## Finding a crystal with a given volume per atom among crystals of space group P4/mmm

This section identifies which of 8 crystals of space group P4/mmm has a volume per atom of 27.95 Å³, within 0.20 Å³. We calculated candidates one by one with PBE+D3 in CP2K. The known mean atomic mass of every candidate is listed below.

```
candidate	mean atomic mass (u)
Ag2IBr	106
La6ZnSnC2	104
La6ZnSiC2	95
Cs2LiSbCl6	61
La6ZnGeC2	100
LiAgBrCl	58
Cs2IBr	118
La6ZnPbC2	113
```

For crystals of space group P4/mmm, earlier results show that the volume per atom is mostly larger where the mean atomic mass is higher. The search made use of this. For La6ZnGeC2, the first candidate, the volume per atom is 27.35 Å³. The result falls short of the target. La6ZnSnC2, with its higher mean atomic mass of 104 u, gives 27.91 Å³. The result lies within the tolerance. This crystal is the one sought for a target of 27.95 Å³, found after two runs.